For ZnSO4 (F-43m), the volume per atom depends on the pressure. Runs with PBE in Quantum ESPRESSO find the pressure that gives 19.68 Å³, within 0.07 Å³. Only the settings 0, 1.5, 3, 4.5 and 6 GPa can be computed.

The search starts at 0 GPa. The result is 20.23 Å³. The value so far is too high. Since pressure lowers the volume per atom, the next setting is 3 GPa. It gives 19.48 Å³. Drawing a straight line through the last two results points to about 2.2 GPa. The next run is at 1.5 GPa, the nearest possible. It gives 19.83 Å³. The search ends without a match. The target 19.68 Å³ lies between the results for 1.5 GPa and 3 GPa. These are neighbouring settings. Both results miss the tolerance. Setting 1.5 GPa comes closest, at 19.83 Å³. Linear interpolation gives about 2.1 GPa.